To find which of 16 crystals that contain tin reaches a bulk modulus of 46 GPa (within 5 GPa), I calculated candidates one after the other using PET-OMat-S in UPET 0.3.1.

Earlier calculations already give the mean nearest-neighbour distance of every candidate, listed below.

<table>
<tr><th>candidate</th><th>structure</th><th>mean nearest-neighbour distance (Å)</th></tr>
<tr><td>CsSnI2Cl</td><td>P4/mmm</td><td>3.2306</td></tr>
<tr><td>Ni2HgSn</td><td>P-6m2</td><td>2.6248</td></tr>
<tr><td>Ta2MnSnO8</td><td>C2/m</td><td>1.8940</td></tr>
<tr><td>Ge4SnPb</td><td>P3m1</td><td>2.6125</td></tr>
<tr><td>Pd3Pt2Ge2Sn3</td><td>P3m1</td><td>2.6403</td></tr>
<tr><td>Mn3Fe3Sn2N2</td><td>P-4m2</td><td>2.1241</td></tr>
<tr><td>AgPd2Sn</td><td>P4/mmm</td><td>2.8561</td></tr>
<tr><td>Si5Sn2C</td><td>Pm</td><td>2.2223</td></tr>
<tr><td>SnPb2SeS2</td><td>I4/mmm</td><td>2.9816</td></tr>
<tr><td>HfGe2Sn</td><td>R3m</td><td>2.6706</td></tr>
<tr><td>SiSn3C4</td><td>P-43m</td><td>2.0336</td></tr>
<tr><td>Cu5AuSn2</td><td>Amm2</td><td>2.6569</td></tr>
<tr><td>BaSrSn</td><td>half-Heusler</td><td>3.5717</td></tr>
<tr><td>AlCo3SnS2</td><td>R-3m</td><td>2.2808</td></tr>
<tr><td>SnO2</td><td>Pbcn</td><td>2.0665</td></tr>
<tr><td>Ge4SnC</td><td>Cm</td><td>2.2895</td></tr>
</table>

Earlier results for crystals that contain tin show that those with a larger mean nearest-neighbour distance mostly have a lower bulk modulus, so I used that to guide the choice.

1. Starting with BaSrSn, I got a bulk modulus of 22 GPa.
2. That is too low, so the next candidate needed a smaller mean nearest-neighbour distance: CsSnI2Cl, with 3.2306 Å. It gave 18 GPa.
3. That moved away from the target. So for CsSnI2Cl the mean nearest-neighbour distance alone doesn't decide it. Since the result was too low, I moved to a crystal with a smaller mean nearest-neighbour distance, AgPd2Sn (2.8561 Å), and got 122 GPa.
4. Going by a straight line through the last two results, a mean nearest-neighbour distance of about 3.1298 Å should hit the target. That made SnPb2SeS2, with 2.9816 Å, the next choice, and it gave 49 GPa.

That puts it within the tolerance, so I stopped the search with this crystal.